At what strain along [1-100] under uniaxial stress does the volume per atom of Al4C3 (R-3m) come to 11.21 Å³, within 0.01 Å³? Calculations with PBEsol in VASP 6.6.1 will settle this. The calculations are limited to a fixed set of settings, namely -4.5, -3, -1.5 and 0 %, and no values in between are available.

Starting at 0 %, we find 11.49 Å³. The value so far is too high. Since stretching a crystal usually gives it more volume, the next setting should lie on the side this indicates, and so we take -1.5 %, which gives 11.39 Å³. From a linear estimate based on the last two runs, the target should lie near -4.2 %. The run at -4.5 %, as close as the settings allow, gives 11.21 Å³. This is within the tolerance, and the search is complete after three runs.